Calculations with r2SCAN, performed in GPAW for one candidate at a time, are used to find which of 9 crystals that contain lithium has an elastic constant C33 of 69.1 GPa to within 1.0 GPa. The candidates and their formation energy, as known from earlier calculations, are given in the table below.

```
candidate    structure  formation energy (eV/atom)
LiAlCd2Te4       I-42m                       -0.71
LiBi            P4/mmm                       -0.39
CsLiS         P6_3/mmc                       -1.33
Li2IBr          P4/mmm                       -1.64
Li3NbTe3Se         R3m                       -0.91
LiGa3As2Se2      P-4m2                       -0.74
CsLiCl2         P4/nmm                       -2.17
Li2PdH4         I4/mmm                       -0.35
Li2Pt           P6/mmm                       -0.55
```

The choice of candidates is guided by earlier results for crystals that contain lithium, in which a higher formation energy mostly accompanies a higher elastic constant C33.

1. Starting with Li3NbTe3Se, one obtains an elastic constant C33 of 13.0 GPa.
2. The value is below the target. A higher formation energy is therefore sought, and LiBi (-0.39 eV/atom) is calculated next, giving 50.8 GPa.
3. Since the result is too low, the search moves to a higher formation energy. The candidate Li2PdH4, whose formation energy is -0.35 eV/atom, gives 68.9 GPa.

Accordingly, this is the crystal sought, and the search is concluded.